**Matching a set density across crystals of space group P-3m1 that contain tungsten**

Among 8 crystals of space group P-3m1 that contain tungsten, one with a density of 12.341 g/cm³ is sought. The tolerance is 0.200 g/cm³. Calculations run one by one with LAMMPS 22 Jul 2025 and EAM. The table gives the known mean atomic mass for every candidate.

```
candidate  mean atomic mass (u)
TiTaW2                   149.12
WMo2                     125.25
TaW2                     182.88
Ti4W5                    123.41
W2Mo                     154.54
Co2NiW3                  121.35
Ta4W5                    182.56
Ta2W                     181.91
```

For crystals of space group P-3m1 that contain tungsten, the mean atomic mass and the density tend to rise together. A higher mean atomic mass usually means a higher density. The search uses this pattern.

1. The search starts with W2Mo. The result is 16.156 g/cm³.
2. The value is too high. The search moves to a lower mean atomic mass. For Ti4W5, with 123.41 u, the result is 12.358 g/cm³.

This is the crystal sought. The search stops after two runs.